Shear strain between [001] and [010] required for a target effective electron mass in BaTiO3 (Amm2)

The shear strain between [001] and [010] at which BaTiO3 (Amm2) has an effective electron mass of 0.594 mₑ (tolerance 0.002 mₑ) is determined from a series of PBEsol calculations with VASP 6.6.1. Calculations are available only at 0, +1.8, +3.6 and +5.4 %.

The search begins at +1.8 % with a result of 0.662 mₑ.

The value exceeds the target. One run does not show which way to go, so the next is at +5.4 %, giving 0.594 mₑ. This satisfies the tolerance for the target value 0.594 mₑ, and the search ends after two runs.